**Screening crystals of space group R-3m by maximum zone-centre phonon frequency without LO shift**

This search goes through 11 crystals of space group R-3m, calculating one maximum zone-centre phonon frequency without LO shift at a time with PBEsol in the unnamed plane-wave code, until one comes within 20.00 cm⁻¹ of 146.34 cm⁻¹. The table below collects the bulk modulus of the candidates, taken from earlier calculations.

| candidate | bulk modulus (GPa) |
|---|---|
| Cu3AgO2 | 87 |
| MgGa3Ni4 | 150 |
| Sc4AlN5 | 220 |
| SnPb6Se7 | 54 |
| Y3AlN4 | 182 |
| TaSiGe2 | 115 |
| TaVC2 | 326 |
| NaAsSe2 | 45 |
| Ta3Mo2 | 237 |
| Ta2CS | 226 |
| GaP | 78 |

We can narrow the search with a trend seen in earlier results for crystals of space group R-3m: those with a higher bulk modulus mostly also have a higher maximum zone-centre phonon frequency without LO shift.

First, we calculate Y3AlN4. The result is 614.78 cm⁻¹.

That is too high. Moving to a lower bulk modulus, we take SnPb6Se7, whose bulk modulus is 54 GPa. Its result is 152.77 cm⁻¹.

This result meets the tolerance, so this crystal is the one we wanted.